Question: at which biaxial strain in the (0001) plane does the in-plane stress of AlGa2InSe4 (P3m1) reach 2.2 GPa, within 0.2 GPa? Calculations with PET-MAD-S 1.6+D3(BJ) in UPET 0.3.1 answer it. Only the following settings are available: -2, -1, +1 and +2 %.

The search begins at -1 %, with a result of -1.2 GPa.

Because more stretching needs more tensile stress and the current value is too low, the next setting to try is +2 %. This yields 2.1 GPa. That meets the tolerance, and the search stops after two runs.